The task is to find, among 9 films that contain tungsten, one whose density of states near the Fermi level is 0.739 states/eV per atom within 0.020 states/eV per atom. Calculations use PBEsol in VASP, one crystal at a time.

Known mean nearest-neighbour distance of the candidates, from earlier calculations, is listed below.

| candidate | crystal structure | film | mean nearest-neighbour distance (Å) |
|---|---|---|---|
| WMo3(110) | P4/mmm | 8.9 Å | 2.6489 |
| Ta2WN3(10-10) | – | 9 Å, N at the surface | 2.0135 |
| WMoO4(010) | Cmmm | 7.0 Å | 1.9364 |
| TiWN(11-20) | P3m1 | 4.5 Å | 1.9828 |
| W4Mo(100) | C2/m | 12.9 Å | 2.6214 |
| WSi2(001) | – | 12 Å, Si at the surface | 2.5410 |
| WP(11-20) | WC type | 4.8 Å | 2.4188 |
| VWN2(100) | Imm2 | 7.0 Å | 2.0384 |
| AgW4(110) | I4/mmm | 6.8 Å | 2.6376 |

Guide for films that contain tungsten, from earlier results: a larger mean nearest-neighbour distance mostly comes with a higher density of states near the Fermi level.

First: WMo3(110), with a density of states near the Fermi level of 0.815 states/eV per atom.

Too high. Next comes WSi2(001), with a smaller mean nearest-neighbour distance of 2.5410 Å, giving 0.477 states/eV per atom.

The last two results, on a straight line, call for a mean nearest-neighbour distance near 2.6246 Å. W4Mo(100) comes closest with 2.6214 Å and gives 0.725 states/eV per atom.

This is the crystal the search was for, and no further candidate is checked.